Runs in CP2K 2026.2 with LDA are used to find the biaxial strain in its plane at which the band gap of Al6Se5S (single layer) comes to 1.966 eV, to within 0.006 eV. The structures used here were relaxed in advance at the PBEsol level. The available settings are 0, +0.5, +1 and +2 %, and no others.

Starting at +2 %, the value comes out at 1.898 eV. Since the first run sat at the edge of the available settings and its value was too low, the remaining settings all lie on one side. Of these, +0.5 % is tried next and gives 1.994 eV. On a linear estimate the target lies at about +0.94 %. The nearest setting that can be used is +1 %. It gives 1.967 eV. This lies close enough to the target of 1.966 eV, and the search stops after three runs.